# Finding the biaxial strain in the (0001) plane that gives RuBr3 (P6_3/mcm) a chosen density

We want to find the biaxial strain in the (0001) plane at which RuBr3 (P6_3/mcm) has a density of 5.16 g/cm³, give or take 0.02 g/cm³. To do so, we run calculations with r2SCAN+D3(BJ) in VASP 6.6.1. It helps to keep in mind that the calculations cover just -2.4, -1.2, 0, +1.2 and +2.4 %, and nothing beyond these settings.

We begin at 0 %, which gives 5.40 g/cm³. The value so far is too high. Since stretching a crystal usually lowers its density, the next setting to try is +1.2 %, on the side this points to. It gives 5.28 g/cm³. Following a straight line through the latest two runs leads to roughly +2.4 %. At +2.4 %, the closest setting, the value is 5.17 g/cm³. With this, the target of 5.16 g/cm³ is met within the tolerance, and no further runs are needed.